We look for the biaxial strain in the (001) plane that brings the volume per atom of TaWCN (Pmm2) to 10.724 Å³, allowing a tolerance of 0.030 Å³. The calculations use MACE-MPA-0 in MACE. Calculations are available only at -2, -1, 0, +1 and +2 %, so the answer has to be one of these settings.

The first run, at 0 %, gives 10.567 Å³.

At present the result is too low. We know that stretching a crystal usually gives it more volume, and this points towards +1 %. That setting gives 10.707 Å³. This is within the tolerance, so the search ends here.